**Exercise: matching a minimum direct gap within a set of crystals that contain aluminium**

Suppose a minimum direct gap of 0.5 eV is required, within 0.1 eV. Which of 8 crystals that contain aluminium provides it? We calculate candidates one at a time, using Quantum ESPRESSO with rev-vdW-DF2. Structural relaxation was not part of these runs: it had been done before with PBEsol. We start from the mean atomic mass, which is known for all candidates:

| candidate | mean atomic mass (u) |
|---|---|
| YAlN2 (R3m) | 36 |
| AlBP2 (R3m) | 25 |
| Al4Ga2As5P (P3m1) | 54 |
| AlIn2As2P (Imm2) | 73 |
| Al3Ga4As7 (P1) | 63 |
| AlInP2 (P-4m2) | 51 |
| Al3As2P (P3m1) | 44 |
| Al4SeS3 (Pm) | 35 |

Here we rely on earlier results for crystals that contain aluminium, in which a higher mean atomic mass mostly goes together with a smaller minimum direct gap.

The first candidate is AlBP2, whose minimum direct gap comes out as 1.5 eV. To bring the result down, the search picks a crystal with a higher mean atomic mass: AlInP2 (51 u). It gives 1.7 eV. For AlInP2, the outcome runs against the tendency, so mean atomic mass does not account for everything. The search goes on. To bring the value down, Al3Ga4As7 is calculated (mean atomic mass 63 u, higher): 0.9 eV. Drawing a straight line through the last two points suggests a mean atomic mass of roughly 69 u. We take AlIn2As2P, with 73 u, and obtain 0.4 eV. With this crystal the search ends after four runs.